Adjusting the biaxial strain in the (010) plane until FeSe2 (Pnnm) has the wanted volume per atom

You want to know what biaxial strain in the (010) plane brings the volume per atom of FeSe2 (Pnnm) to 16.368 Å³, give or take 0.040 Å³. I find out with PBE in VASP 6.6.1. I can run the calculations at -1, 0, +1 and +2 % and at no other settings.

The first run, at 0 %, gives 16.664 Å³.

At this point the result is too high, and stretching a crystal usually gives it more volume. That points to -1 %, and the run there gives 16.389 Å³. It falls within the tolerance, which ends the search after two runs.